**A target formation energy among crystals of space group Cmmm**

Among 12 crystals of space group Cmmm, which one has a formation energy of −2.1186 eV/atom, within 0.0700 eV/atom? We calculate the formation energy one candidate at a time with PBEsol in Quantum ESPRESSO.

From earlier calculations we already know the mean nearest-neighbour distance of each candidate, which is listed here:

\begin{tabular}{lr}
\hline
candidate & mean nearest-neighbour distance (Å) \\
\hline
YAlIn2N4 & 2.20 \\
Cd2PbS3 & 2.62 \\
NbPO4 & 1.76 \\
HfTiN & 2.12 \\
HfV3 & 2.50 \\
NbSbO4 & 2.03 \\
W2MoO9 & 1.90 \\
RuWO4 & 1.96 \\
CrNF & 1.90 \\
Ba3SrSi8 & 2.70 \\
Al6NiPt2Ru3 & 2.55 \\
NbMnO4 & 1.95 \\
\hline
\end{tabular}

We lean on earlier results for crystals of space group Cmmm here, which show that those with a larger mean nearest-neighbour distance mostly also have a higher formation energy.

The first calculation is for Al6NiPt2Ru3, and the result is −0.8265 eV/atom.

We're above the target, so we pick NbSbO4, whose mean nearest-neighbour distance of 2.03 Å is smaller. That gives −1.9839 eV/atom.

The linear estimate from the last two results is a mean nearest-neighbour distance of about 1.97 Å. Of those left, RuWO4 is nearest, with 1.96 Å, and it comes out at −1.5915 eV/atom.

The rule of thumb let us down with RuWO4, whose result moved away from the target. The mean nearest-neighbour distance is only part of the picture, and we continue. We're above the target, so we pick NbPO4, whose mean nearest-neighbour distance of 1.76 Å is smaller. That gives −2.1183 eV/atom.

That settles it: this crystal is the one we were looking for.